Problem: find the share of In replaced by Ga for which the calculated density of In2AsN (Pmc2_1) lies within 0.020 g/cm³ of 5.569 g/cm³. Method: PET-OMat-S, in UPET 0.3.1. Only the following settings are available for runs: 0, 25, 50, 75 and 100 %.

Starting at 75 %, we find 5.732 g/cm³. Too high, but a single point says nothing about the slope. We therefore run at 100 %, which gives 5.568 g/cm³. This result is close enough to the target of 5.569 g/cm³, and we stop here after two runs. Between the runs, interpolation puts the exact target of 5.569 g/cm³ at about 99.8 %.